### Screening crystals of space group P4mm that contain oxygen by density of states near the Fermi level

Question: which of 8 crystals of space group P4mm that contain oxygen has a density of states near the Fermi level of 0.14 states/eV per atom, within 0.02 states/eV per atom? We calculate the density of states near the Fermi level one candidate at a time, using r2SCAN in GPAW. For all candidates, the mean atomic mass is known in advance:

| candidate | mean atomic mass (u) |
|---|---|
| BaSrPb2O6 | 74 |
| MgCdCu2O4 | 41 |
| ZrNbPb2O6 | 69 |
| KSnO3 | 41 |
| LiSnO3 | 35 |
| KTiO3 | 27 |
| NaTiO3 | 24 |
| NbSnPb2O6 | 72 |

For crystals of space group P4mm that contain oxygen, earlier results link mean atomic mass and density of states near the Fermi level. As the mean atomic mass rises, the density of states near the Fermi level usually falls. The choice follows that link.

For MgCdCu2O4, the first candidate, we get 0.22 states/eV per atom. Too high. We move to a higher mean atomic mass and try ZrNbPb2O6 (69 u). The result is 0.25 states/eV per atom. With ZrNbPb2O6, the value moved away from the target. This shows that the mean atomic mass is only a rough guide. Since the value is too high, we look for a higher mean atomic mass. BaSrPb2O6 has 74 u. It gives 0.15 states/eV per atom. This is the crystal the search was after. It took three runs to find it.